Locating a crystal with a given band gap among crystals of four elements

We search 12 crystals of four elements for a band gap of 2.22 eV, with a tolerance of 0.10 eV, calculating one candidate at a time with PBE0@PBE in GPAW 26.7.0. Each crystal structure was first relaxed with PBEsol, and the calculations were then performed on the relaxed structures. The following table gives the known mean atomic mass for each candidate.

```
candidate,structure,mean atomic mass (u)
Zn2Cd4Te5Se,Pmm2,108
Mg2ZnCdO4,P3m1,36
BaCdSbF,P4/nmm,98
AlGaIn2O6,P-6m2,42
SiGeSnN4,Cm,39
RbLaAsCl,R3m,84
Na3YIn2S6,C2/m,48
LiMg14BiO16,P4/mmm,25
La2MgGeO6,P4/mmm,47
AlGa2AsP2,P3m1,51
Al3Ga3In2N8,Pm,39
KLi3GeO4,P-1,22
```

For crystals of four elements, previous calculations suggest that as the mean atomic mass rises, the band gap tends to fall. We choose the next candidate on that basis. The first candidate is RbLaAsCl, whose band gap comes out at 3.34 eV. This is too high, so the next candidate should have a higher mean atomic mass: Zn2Cd4Te5Se, with 108 u. It gives 2.22 eV. This is the crystal we were looking for, so the search stops here.